The aim is to find, among 8 crystals that contain chlorine, one with a minimum direct gap of 3.379 eV, within 0.090 eV. Candidates are calculated one by one with PW91 in Quantum ESPRESSO 7.5. Before these calculations, all structures were relaxed with PBE. The following table gives the known mean atomic mass of every candidate.

```
candidate           mean atomic mass (u)
Cs2GaAgCl6 (P-3m1)                 65.61
SrMgCl4 (Cmc2_1)                   42.29
Cs2CdCl4 (I4/mmm)                  74.29
CaCl2 (rutile)                     36.99
SrCl2 (rutile)                     52.84
PbCl2 (rutile)                     92.70
ZnCl2 (rutile)                     45.43
MgCl2 (rutile)                     31.74
```

In earlier results for crystals that contain chlorine, the minimum direct gap is mostly smaller when the mean atomic mass is higher. This is used to choose the next candidate.

1. Starting with MgCl2 gives a minimum direct gap of 4.516 eV.
2. To bring the value down, SrCl2 is taken next, with a higher mean atomic mass of 52.84 u. It gives 5.280 eV.
3. With SrCl2, the result went the wrong way, so the mean atomic mass is not all that counts. The search goes on from here. Since the value is above the target, a candidate with a higher mean atomic mass follows: Cs2CdCl4, at 74.29 u. Result: 3.440 eV.

This is the crystal that was looked for, after three runs.